The density of AlGa3O6 (R3) depends on the biaxial strain in the (0001) plane. We seek the setting that gives 6.01 g/cm³, within 0.01 g/cm³, using calculations with r2SCAN+D4 in the unnamed code. Runs may be carried out at -0.8, 0, +0.8 and +1.6 %, and at no other settings.

We begin at 0 %, which yields 5.95 g/cm³. As the value found so far is too low and stretching a crystal usually lowers its density, the search continues with -0.8 %. The result at this setting is 6.01 g/cm³. The result therefore meets the target within the tolerance. In total, two runs were needed.